The thickness of a film with (11-20) faces is sought at which ScAlInN3 (P3m1) has a band gap of 0.40 eV, within 0.02 eV, using calculations with PBEsol in Quantum ESPRESSO. Calculations are available only at 4.7, 6.2, 7.8 and 9.4 Å.

Starting at 4.7 Å, the result is 0.00 eV. The first run, at the extreme end of the available settings, gives a value below the target, so only the settings on one side remain. The next is 6.2 Å, which gives 0.33 eV. The direction was right but the step too small, so 9.4 Å is tried next, giving 0.40 eV. This lies within the tolerance, and the search ends after three runs.